The goal is the strain along [100] under uniaxial stress that brings the transverse strain of TiNbMo2 (Imm2) to 0.26 %, within 0.05 %. We calculate with r2SCAN in VASP 6.6.1. For this question, the data set offers runs at -1.6, -0.8, +0.8 and +1.6 % and nowhere else.

A first run at +0.8 % returns -0.25 %. The value so far is too low. Since a crystal that is stretched in one direction usually shrinks across it, the search moves to -1.6 %, which gives 0.50 %. A straight line through the two latest runs hits the target at roughly -0.83 %. At -0.8 %, the nearest available setting, the result is 0.25 %. This lies within the tolerance, so the search stops.